**Screening of crystals of space group R3m for a chosen value of the volume per atom**

This search targets a volume per atom of 14.785 Å³ (within 0.700 Å³) among 11 crystals of space group R3m. I calculate candidates one by one with PET-OMat-S in UPET.

The following table lists the mean atomic mass of all candidates, which is known beforehand.

| candidate | mean atomic mass (u) |
|---|---|
| LuFeCoO4 | 50.5 |
| CuBiTe2 | 131.9 |
| Ti3VWC5 | 43.8 |
| MnCdSeS | 69.6 |
| Ni3PtSn4 | 105.7 |
| ZrTiVC2 | 42.8 |
| AsTe3 | 114.4 |
| SrTiO3 | 36.7 |
| Ni3Ag4Rh | 88.8 |
| ZrNbSiC | 56.1 |
| BiAs | 142.0 |

Among crystals of space group R3m, a higher mean atomic mass has mostly gone with a larger volume per atom in earlier results, and I rely on this to choose among the candidates.

SrTiO3 is calculated first and gives 12.361 Å³.

Too low. A crystal with a higher mean atomic mass comes next, namely LuFeCoO4 at 50.5 u, which gives 12.418 Å³.

Since the value is too low, the next candidate should have a higher mean atomic mass. I take MnCdSeS (69.6 u), which yields 20.582 Å³.

A linear estimate from the last two points gives a mean atomic mass of about 56.0 u. I therefore calculate ZrNbSiC, with 56.1 u the closest remaining, and get 15.298 Å³.

I therefore take this crystal as the one I was looking for, since its result meets the target within the tolerance. In total I made four runs.